At which share of Se replaced by Te does the lattice parameter c of GaInSeS (P-6m2) come to 16.32 Å, within 0.04 Å? The question was answered with PBE+D3(BJ) calculations carried out in VASP. Runs are available at 0, 16.7, 50, 83.3 and 100 % and at no other settings, which means the setting in question can only be one of these.

At 0 %, the first value obtained is 16.12 Å. The first run sat at one end of the available settings, and its value came out too low. That left settings on one side only, so the search moved to 16.7 %, which gave 16.23 Å. The change went the right way but fell short, and a run further along, at 50 %, yields 16.45 Å. Although 16.32 Å falls between the results of the adjacent settings 16.7 % and 50 %, neither lies within the tolerance, so the search ends without a match. The best available setting is 16.7 %, giving 16.23 Å, and interpolating linearly between the two results gives about 30 %.